# Finding the biaxial strain in the (100) plane that gives NiCu4AgSn2 (Amm2) a chosen volume per atom

This search looks for the biaxial strain in the (100) plane at which the volume per atom of NiCu4AgSn2 (Amm2) equals 15.018 Å³, to within 0.010 Å³. All runs are done with MACE-MPA-0 in MACE. A run can be set up at -0.5, 0, +0.5 and +1 %, but not at any other setting.

At +1 %, the first value is 15.160 Å³. The current result is too high, and stretching a crystal usually gives it more volume. The search therefore continues with 0 %, which gives 15.023 Å³. The target is met at 0 %, where the value is 15.023 Å³. The search needed two runs.